Candidate search for a specified electron affinity among films with (11-20) faces

Calculations with TASK in VASP 6.6.1 were run on one candidate at a time to find which of 9 films with (11-20) faces had an electron affinity of 1.0 eV, within 0.1 eV. The crystal structures had been relaxed with HSE06 before these calculations.

Earlier calculations had already given band gap for every candidate. These values are listed below.

```
candidate,crystal structure,film,band gap (eV)
MgTe(11-20),NiAs type,6.3 Å,2.76
GaSiO3(11-20),P-31m,7.0 Å,4.88
AlCdAsSe(11-20),R3m,4.1 Å,3.47
In2O3(11-20),R-3c,11.0 Å,1.87
BaMg2As2(11-20),P-3m1,13.4 Å,2.45
MgZn2P2(11-20),P-3m1,7.8 Å,2.11
MgS(11-20),wurtzite,18.1 Å,5.89
SrMg2As2(11-20),P-3m1,17.6 Å,2.64
MgSnPbSe3(11-20),P3m1,6.2 Å,1.21
```

For films with (11-20) faces, earlier results indicated that electron affinity mostly fell as band gap rose, with a larger band gap giving a smaller electron affinity. Candidates were chosen accordingly.

Starting with MgTe(11-20), the result was 2.9 eV. Being too high, the value called for a crystal with a larger band gap. GaSiO3(11-20), at 4.88 eV, was chosen and gave 2.7 eV. To bring the value down toward the target, MgS(11-20) was taken next for its larger band gap of 5.89 eV. The result was 1.0 eV. This crystal met the tolerance, and the search ended with it. In total, three runs were made.